Looking through films with (11-20) faces that contain arsenic for the electron affinity we are after

The search runs over 11 films with (11-20) faces that contain arsenic. The target electron affinity is 4.012 eV, within 0.050 eV. One candidate at a time gets a PBEsol calculation in Quantum ESPRESSO 7.5. The table below lists the band gap for each candidate. These values come from earlier calculations.

\begin{tabular}{lrrr}
\hline
candidate & crystal structure & film & band gap (eV) \\
\hline
CaLiGaAs2(11-20) & P3m1 & 8.3 Å & 0.63 \\
In3As2N(11-20) & P3m1 & 4.0 Å & 1.45 \\
Ga2In3As5(11-20) & R3m & 4.2 Å & 1.49 \\
AlGa2As3(11-20) & – & 8 Å, As at the surface & 0.99 \\
Al3Ga2SbAs4(11-20) & R3m & 4.1 Å & 1.60 \\
In3SbAs2(11-20) & P3m1 & 8.8 Å & 0.75 \\
Ga5As4P(11-20) & R3m & 4.0 Å & 1.57 \\
Be3Si3AsP5(11-20) & – & 11 Å, As at the surface & 0.17 \\
AlGaIn3As5(11-20) & R3m & 8.4 Å & 1.06 \\
AlGa4As5(11-20) & R3m & 4.0 Å & 1.58 \\
Al3Ga2AsP4(11-20) & R3m & 5.8 Å & 0.35 \\
\hline
\end{tabular}

We can lean on earlier results for films with (11-20) faces that contain arsenic. In those, the electron affinity is mostly smaller where the band gap is larger. So we pick candidates with that in mind. The first candidate is Al3Ga2AsP4(11-20). Its electron affinity comes out at 5.158 eV. Too high. We move to In3As2N(11-20), whose band gap is larger at 1.45 eV. That gives 3.838 eV. Too low. We move to AlGaIn3As5(11-20), whose band gap is smaller at 1.06 eV. That gives 3.977 eV. That is close enough to the target. This crystal is the one, and it took three runs to find.